At which biaxial strain in the (0001) plane does ScZnAlO4 (R3m) have a density of 4.41 g/cm³, within 0.01 g/cm³? Calculations with rigid-ion Morse in LAMMPS 22 Jul 2025 provide the answer. The calculations can only be run at the following settings: -1.5, -0.75, 0, +0.75 and +1.5 %.

The first run, at 0 %, gives 4.48 g/cm³.
Our current result is too high. We know from physics that stretching a crystal usually lowers its density. This points to +1.5 % as the next setting, and the calculation gives 4.42 g/cm³.
This result is close enough to the target of 4.41 g/cm³, and the search stops after two runs.